The question was which biaxial strain in the (010) plane brings the density of NbPb2BiO6 (Amm2) to 7.710 g/cm³, give or take 0.020 g/cm³. I answered it with MACE-MPA-0 runs in MACE. We can only run it at -3, -2, -1 and 0 %.

The starting point was 0 %, which gave 7.661 g/cm³.
The value so far is too low. We know that stretching a crystal usually lowers its density. So I tried -1 % next. It gives 7.742 g/cm³.
The search ends without a match. The target of 7.710 g/cm³ lies between the results for -1 % and 0 %, which are neighbouring settings. Both miss the tolerance. -1 % comes closest, with 7.742 g/cm³. A line between the two points gives about -0.6 %.